Screening of films with (11-20) faces for a given surface energy

The search covers 11 films with (11-20) faces. Surface energy is calculated successively with PBEsol in VASP until a value within 0.1 J/m² of 1.2 J/m² is found. For each candidate, the mean nearest-neighbour distance from earlier calculations is listed below.

| candidate | crystal structure | film | mean nearest-neighbour distance (Å) |
|---|---|---|---|
| CaSb2O6(11-20) | P-31m | 10.5 Å | 2.003 |
| Ti2CN(11-20) | R-3m | 6.0 Å | 2.000 |
| AlGaInSb3(11-20) | P3m1 | 4.4 Å | 2.652 |
| AlCu(11-20) | WC type | 12.4 Å | 2.500 |
| AlCuAg2(11-20) | P3m1 | 7.1 Å | 2.546 |
| Ta2CN(11-20) | P3m1 | 4.8 Å | 2.014 |
| TiNbCN(11-20) | R3m | 7.7 Å | 2.061 |
| YInTeSe(11-20) | R3m | 4.2 Å | 2.834 |
| SiSn(11-20) | NiAs type | 7.6 Å | 2.739 |
| In3SbAs2(11-20) | P3m1 | 4.4 Å | 2.628 |
| NaTaN2(11-20) | R-3m | 6.2 Å | 2.078 |

Earlier results for films with (11-20) faces show that those with a larger mean nearest-neighbour distance mostly have a lower surface energy. This guides the choice of candidates. SiSn(11-20) is calculated first. Result: 0.7 J/m². This is too low, so a crystal with a smaller mean nearest-neighbour distance is next: AlCuAg2(11-20), with 2.546 Å. It gives 1.2 J/m². This crystal fits the search, which ends after two runs.